Which biaxial strain in the (010) plane gives Zn3Te2S (Cm) a density of 4.94 g/cm³, within 0.02 g/cm³? To find out, we calculate the density with PBE in GPAW at several settings. The choice is restricted to -3, -1.5, 0, +1.5 and +3 %, since these are the only settings at which a run can be made.

We begin at 0 % and obtain 5.15 g/cm³. So far the value is too high. Physics gives a clear hint here: stretching a crystal usually lowers its density. Following that hint, we move to +3 % and obtain 4.94 g/cm³. This result lies within the tolerance, which completes the search.